**Search over thickness of a hydrogen-capped film with (110) faces for a target minimum direct gap in SiGe (zinc blende)**

This section determines the thickness of a hydrogen-capped film with (110) faces that gives SiGe (zinc blende) a minimum direct gap of 1.223 eV, within 0.070 eV, from PBEsol calculations in GPAW 26.7.0 with local orbitals. All calculations use structures that we first relax with r2SCAN. The available settings are limited to 3.9, 7.8, 11.7 and 15.7 Å.

We start at 3.9 Å and obtain 2.200 eV.

Because the first run already sits at the end of the available range and its result is too high, the search continues on the one remaining side with 7.8 Å, which yields 1.240 eV.

This lies within the tolerance of the target, and the search ends here.